**Search of crystals that contain titanium by density**

The candidates are 16 crystals that contain titanium. The goal is a density of 3.950 g/cm³, within 0.200 g/cm³. We calculate the density of one candidate after another, with PET-MAD-S 1.6 in UPET 0.3.1.

For every candidate, the mean atomic mass is already available:

```
candidate,structure,mean atomic mass (u)
ZrTi,P-6m2,70
Ba2ZrTiO6,Fm-3m,51
Ti2P4S,P-6m2,36
TiO2,I4_1/amd,27
HfTiO4,P-42_1m,48
ZrTiSi2,P2_1/m,49
TiNb2Mo3,P4/mmm,87
LiTiO2,R-3m,22
Ti2NbCN2,P-3m1,38
Ti4TaC5,R-3m,43
TiOs2,P6_3/mmc,143
Ti3Al2W3C4,P-3m1,66
HfTi2TaSi4,Pmmm,71
TiNb2N3,C2/m,46
KTi2BiO6,Fm-3m,44
Ti3VC2N2,Cm,31
```

Among crystals that contain titanium, earlier results link mean atomic mass and density. A higher mean atomic mass mostly means a higher density. We pick candidates on that basis.

We begin with HfTi2TaSi4 and get 7.598 g/cm³. The value is too high. A lower mean atomic mass should help, so we try Ti3VC2N2 (31 u). It gives 5.328 g/cm³. That is too high. So a crystal with a lower mean atomic mass is next: LiTiO2, with 22 u. It gives 4.020 g/cm³. So this is the crystal we wanted. It meets 3.950 g/cm³.